We look for a crystal with a mean nearest-neighbour distance of 2.066 Å, within 0.040 Å, among 12 crystals of four elements. Each candidate is calculated separately with r2SCAN, using the unnamed plane-wave code.

The mean atomic mass of each candidate is known beforehand and appears in the table below.

| candidate | mean atomic mass (u) |
|---|---|
| SiGeSnO6 (P1) | 35.05 |
| Ti4Mo2CN (P-3m1) | 51.17 |
| GaIn3As2P2 (Amm2) | 78.25 |
| LiOsSn2O6 (Fm-3m) | 53.06 |
| Al3BAsP3 (Pmm2) | 32.45 |
| Hf2TiTaN2 (Amm2) | 102.30 |
| LiInW2O6 (Fm-3m) | 58.54 |
| Cd2Sn2AsP3 (Pc) | 78.76 |
| MgInPO5 (P2_1/c) | 31.26 |
| HgPtTeSe (P4/mmm) | 150.56 |
| TiZnCu2S4 (I-42m) | 46.07 |
| Sn4TeSe2S5 (Cm) | 76.72 |

The search is guided by a trend seen in earlier results for crystals of four elements, where a higher mean atomic mass mostly comes with a larger mean nearest-neighbour distance. We begin with GaIn3As2P2, for which the calculation gives 2.504 Å. The result lies above the target, so the next choice is SiGeSnO6, with a lower mean atomic mass of 35.05 u. This gives 1.695 Å. A straight line through the last two results puts the target at a mean atomic mass of about 54.86 u. Of the crystals left, LiOsSn2O6 comes nearest (53.06 u), and it gives 2.065 Å. Its result matches the target of 2.066 Å within the tolerance, so the search stops after three runs with this crystal.